The aim was a Poisson's ratio of 0.2519 for Al4SbAs3 (Pmm2), within 0.0009, by varying the share of Al replaced by Ga. Calculations used PBEsol in VASP. Only 0, 25, 50 and 75 % are available as settings for the runs.

We started at 0 %. This gives 0.2698. Since the first run used an extreme setting and came out too high, the search could only continue in one direction. 25 % was next and gave 0.2644.

A straight line through the last two runs reaches the target at about 83 %. The nearest available setting is 75 %, which gives 0.2520. The result is close enough to 0.2519, so no further runs were needed.